At which pressure does the maximum zone-centre phonon frequency without LO shift of LaLuO3 (P3m1) reach 558.5 cm⁻¹, within 2.0 cm⁻¹? Calculations with PBE in VASP answer this. The choice is limited to 0, 4, 8 and 16 GPa, since runs are possible only there.

The first run, at 8 GPa, gives 535.0 cm⁻¹. Too low, but a single run gives no direction. A second run at 16 GPa gives 557.1 cm⁻¹. The search therefore ends, since the result is within the tolerance.